The task is to find the pressure that brings the lattice parameter a of Cs3LuBr6 (Fm-3m) to 12.0825 Å, within 0.0200 Å, with r2SCAN calculations in VASP 6.6.1. Runs could be performed at 0, 0.5, 1 and 1.5 GPa and at no other settings.

A first calculation at 1 GPa gives 11.9707 Å. It is known that pressure usually shortens the lattice parameters. As the current value is too low, the next run uses 0 GPa and gives 12.2176 Å. Drawn through the last two runs, a straight line meets the target at about 0.55 GPa. The next run is at 0.5 GPa, the nearest setting, and gives 12.0845 Å. The result meets the target of 12.0825 Å within the tolerance, so the search stops here.